The question here is which of 14 films that contain beryllium has an electron affinity of 3.8 eV, within 0.1 eV, where the electron affinity is calculated with HSE06@PBE in GPAW 26.7.0 one candidate at a time. Before these calculations, all structures were relaxed with r2SCAN.

From previous calculations we already know the band gap of each candidate. These values are listed here.

| candidate | crystal structure | film | band gap (eV) |
|---|---|---|---|
| MgBe2As2(11-20) | P-3m1 | 7.5 Å | 1.728 |
| BeS(110) | zinc blende | 15.5 Å | 3.785 |
| ZnBeHgTe3(010) | Cm | 8.5 Å | 2.337 |
| MgBeHgS3(11-20) | P3m1 | 5.8 Å | 3.095 |
| BeSiAs2(110) | I-42d | 11.3 Å | 1.083 |
| BeF2(0001) | P3_121 | 10.6 Å | 9.419 |
| BeCd4Te3Se2(010) | Cm | 4.3 Å | 2.858 |
| BeO(001) | P4_2/mnm | 5.4 Å | 7.006 |
| ZnBeCdSe3(11-20) | P3m1 | 7.9 Å | 2.850 |
| Na2Be2O3(001) | P2_1/c | 4.9 Å | 4.502 |
| CaBe2As2(11-20) | P-3m1 | 3.9 Å | 2.777 |
| Zn2BeTeS2(010) | Imm2 | 5.9 Å | 1.749 |
| BeSe(110) | zinc blende | 3.7 Å | 4.471 |
| Zn2BeS3(11-20) | P3m1 | 7.3 Å | 4.152 |

Among films that contain beryllium, a larger band gap has mostly gone together with a smaller electron affinity in earlier results. We use this to choose the next candidate.

Starting with CaBe2As2(11-20), the electron affinity is 2.1 eV. Below target. The next choice is BeSiAs2(110), with a smaller band gap of 1.083 eV. Its result is 4.5 eV. Drawing a straight line through the two latest results suggests a band gap of roughly 1.577 eV. The closest remaining crystal is MgBe2As2(11-20), at 1.728 eV, which yields 3.4 eV. The search ends here without a match. Going by the results so far and the rule that guided the search, the crystal we are after should have a band gap between 1.083 eV and 1.728 eV, but none of the candidates we have not yet tried falls in that range. The closest result came from MgBe2As2(11-20), at 3.4 eV.